### Screening crystals of space group I-4m2 by volume per atom

Which of 12 crystals of space group I-4m2 has a volume per atom of 22.075 Å³, within 0.800 Å³? Candidates are calculated one at a time with r2SCAN+rVV10 using VASP 6.6.1.

Below is the mean atomic mass of each candidate, known before the search.

```
candidate  mean atomic mass (u)
BaMgGa3                    74.2
Ti2CO2                     27.9
Ge2Pb3C                   129.8
MnFePt2                   125.2
Si2CO2                     20.0
BaMgIn3                   101.2
GeBi2Te4                  143.0
BaMgSi3                    49.2
BaMgAl3                    48.5
MgCd2Te3                  105.3
Ti2SiO2                    31.2
GeSb2S4                    63.5
```

Among crystals of space group I-4m2, a higher mean atomic mass usually goes with a larger volume per atom. The search uses this to pick the next candidate. The first candidate is BaMgIn3. Its volume per atom comes out as 28.999 Å³. The result is above the target. The next candidate should have a lower mean atomic mass. That is GeSb2S4, at 63.5 u, which gives 22.699 Å³. The search is complete after two runs. This crystal meets the target.